Among 14 crystals of space group P-1, which has a band gap of 1.668 eV, within 0.080 eV? We calculate the band gap for one candidate after another with rVV10 in VASP.

For all candidates, the mean atomic mass is available beforehand:

```
candidate        mean atomic mass (u)
SnH22C16Br6N2F2                    18
PdPtSe4O10                         49
CoAuH4O4                           32
H11C16N3                            8
PdPtS4O10                          37
H3C4S2NO                           13
PdH12C12N2Cl4                      14
Sn4Se3S                            93
Te6H2C7                            57
H2C8SNF3                           13
C4S3N5                             18
SiH22C16Br6N2F2                    16
PbH22C16Br6N2F2                    20
H2C7O6                             12
```

The choice is guided by a trend seen in earlier results for crystals of space group P-1: a higher mean atomic mass mostly comes with a smaller band gap.

Start with H2C8SNF3. The result is 2.159 eV. The result exceeds the target. We therefore choose CoAuH4O4, whose mean atomic mass is higher (32 u), and obtain 0.000 eV. The result falls short of the target. We therefore choose SiH22C16Br6N2F2, whose mean atomic mass is lower (16 u), and obtain 2.024 eV. The value exceeds the target, so the choice moves to a higher mean atomic mass. PbH22C16Br6N2F2 (20 u) gives 0.774 eV. This is too low, so a crystal with a lower mean atomic mass is tried next: SnH22C16Br6N2F2, whose mean atomic mass is 18 u. It gives 1.720 eV. This crystal is the one sought, and the search ends.